At which biaxial strain in the (001) plane does the volume per atom of FeNiB2 (Amm2) reach 7.63 Å³, within 0.01 Å³? Calculations with PBEsol in VASP should answer this. Calculations can be done at -1.5, -1, -0.5 and 0 % and at no other setting.

Run one is at 0 % and yields 7.76 Å³.

So far the result is too high. We know that stretching a crystal usually gives it more volume. That points to -0.5 %, which gives 7.71 Å³.

Going by a straight line through the last two results, the target should be near -1.30 %. At -1.5 %, the nearest setting, we get 7.62 Å³.

Good enough. The search is finished.